This search covers 9 crystals of space group P3m1. The target effective hole mass is 0.250 mₑ, within 0.020 mₑ. Candidates are calculated one after the other with r2SCAN+D3(BJ)-ATM in the unnamed plane-wave code.

Table: band gap for each candidate, from earlier calculations.

| candidate | band gap (eV) |
|---|---|
| Ga3In5Te2Se2S4 | 0.4 |
| Al3AsP2 | 1.7 |
| Al3Sb2As | 0.7 |
| Al3InN4 | 1.9 |
| LaAgSeO | 0.3 |
| WMoSeS3 | 1.0 |
| Ga3InTe2Se2 | 0.6 |
| Ga2Tl2Se3S | 0.5 |
| Zn8Te2Se3S3 | 0.8 |

Among crystals of space group P3m1, a larger band gap mostly goes with a larger effective hole mass, according to earlier results. We use this to choose the next candidate. First candidate: Zn8Te2Se3S3. Its effective hole mass comes out at 0.340 mₑ. The result is too high. Next is a crystal with a smaller band gap: Ga3InTe2Se2, with 0.6 eV. It gives 0.333 mₑ. This is too high. The next choice is Ga3In5Te2Se2S4, whose band gap is smaller, at 0.4 eV. It gives 0.337 mₑ. Ga3In5Te2Se2S4 moved the value away from the target, against the rule of thumb. The band gap alone does not decide the result. The search continues. Since the result is too high, LaAgSeO is chosen next for its smaller band gap of 0.3 eV. It yields 0.258 mₑ. It meets the target of 0.250 mₑ within the tolerance. The search stops after four runs.